Calculations with RPBE, performed in VASP 6.6.1, are used to determine the pressure at which Mn3AlC (Pm-3m) attains a density of 6.018 g/cm³, to within 0.010 g/cm³. The set of settings at which calculations were possible is limited to 0, 2.5, 5 and 10 GPa.

The first calculation, at 2.5 GPa, gives 6.096 g/cm³.

At this stage the result is too high. It is known that pressure raises the density, and the search therefore moves to 0 GPa. This setting gives 6.021 g/cm³. This lies within the tolerance around the target of 6.018 g/cm³, and the search ends after two runs.